## Tuning the mean nearest-neighbour distance of SiC (P6_3mc) through the biaxial strain in the (0001) plane

The aim of this part of the work was to locate the biaxial strain in the (0001) plane for which the mean nearest-neighbour distance of SiC (P6_3mc) equals 1.837 Å within a tolerance of 0.002 Å. The calculations were carried out with PBEsol in VASP. Since runs are possible only at -3.6, -2.4, -1.2 and 0 %, the answer is restricted to these values.

Starting at 0 %, we obtain 1.886 Å. It is known that stretching a crystal usually moves its atoms apart. As the current result was too high, this pointed to −1.2 % as the next setting, and the run there gave 1.870 Å.

A straight line through the last two results reaches the target at about −3.7 %. The nearest available setting is −3.6 %, which gives 1.838 Å. The result is thus within the tolerance, and the search concluded after three runs in total.